## Selecting from crystals that contain vanadium by transverse speed of sound

This section searches 14 crystals that contain vanadium for a transverse speed of sound of 1.170 km/s, with a tolerance of 0.070 km/s. We compute the transverse speed of sound of one candidate after another with MACE-MPA-0 in MACE 0.3.16. Earlier calculations give the volume per atom of each candidate, as the following table lists.

| candidate | volume per atom (Å³) |
|---|---|
| Hf2Nb3VN6 (P3m1) | 10.9 |
| V2MnCdO7 (C2) | 14.2 |
| HfTiV2O8 (P1) | 11.0 |
| TaVO4 (Pmn2_1) | 11.6 |
| Li2VBiO6 (P4/m) | 11.7 |
| VCo2Si6 (P-3m1) | 13.7 |
| TaNb2VC4 (R3m) | 10.8 |
| V2InN (P6_3/mmc) | 12.9 |
| VTl3Se3S (R3m) | 29.1 |
| Ta3VN5 (Cm) | 10.9 |
| Zr2V3W4Mo (Cmm2) | 16.4 |
| TaVC (P-3m1) | 12.5 |
| HfV2CN2 (P3m1) | 9.8 |
| TiVO4 (Pmmm) | 10.6 |

The choice of the next candidate follows a trend seen in earlier results for crystals that contain vanadium: a larger volume per atom mostly comes with a lower transverse speed of sound.

1. We take Ta3VN5 first and obtain a transverse speed of sound of 2.963 km/s.
2. Since the result exceeds the target, the next candidate has a larger volume per atom. We take Zr2V3W4Mo (16.4 Å³) and find 2.478 km/s.
3. The value lies above the target. We therefore choose VTl3Se3S, with a larger volume per atom of 29.1 Å³, and obtain 1.177 km/s.

The result meets the target of 1.170 km/s, so this crystal is the one sought.